A target surface energy among films that contain zinc

Which of 12 films that contain zinc has a surface energy of 1.7 J/m², within 0.1 J/m²? We compute the surface energy one candidate at a time with r2SCAN in the unnamed code. Earlier calculations give the mean nearest-neighbour distance of each candidate:

\begin{tabular}{lrrr}
\hline
candidate & crystal structure & film & mean nearest-neighbour distance (Å) \\
\hline
ZnS(11-20) & wurtzite & 5.8 Å & 2.27 \\
ZnAlNO(100) & Pca2\_1 & 11.0 Å & 1.83 \\
Zn4CdTe4Se(100) & Imm2 & 8.6 Å & 2.55 \\
Zn2BeSe2S(11-20) & P3m1 & 9.5 Å & 2.25 \\
MgZn3Cd2O6(10-10) & P31m & 15.3 Å & 1.97 \\
Mg2ZnHgO4(010) & Amm2 & 15.9 Å & 1.97 \\
Zn2SeS(11-20) & P3m1 & 7.8 Å & 2.32 \\
Mg4Zn3O7(100) & C2/m & 9.5 Å & 2.03 \\
ZnCd4Te4Se(100) & I-4m2 & 6.7 Å & 2.69 \\
MgZnO2(010) & C2/m & 4.5 Å & 2.03 \\
MgZn4SeS4(11-20) & R3m & 7.7 Å & 2.30 \\
ZnGeO3(001) & Pnma & 5.0 Å & 1.85 \\
\hline
\end{tabular}

Following earlier results for films that contain zinc, in which a larger mean nearest-neighbour distance mostly came with a lower surface energy, the choice is made accordingly.

1. First up is Mg4Zn3O7(100): 1.4 J/m².
2. Too low. Next is ZnGeO3(001), with the smaller mean nearest-neighbour distance of 1.85 Å, giving 1.3 J/m².
3. The result for ZnGeO3(001) moved away from the target, against the rule of thumb, so the mean nearest-neighbour distance is not all that counts. The search continues. Since the value is too low, we pick ZnAlNO(100) with its smaller mean nearest-neighbour distance (1.83 Å) and obtain 1.7 J/m².

That matches 1.7 J/m² within tolerance, and this crystal is the one looked for, found after three runs.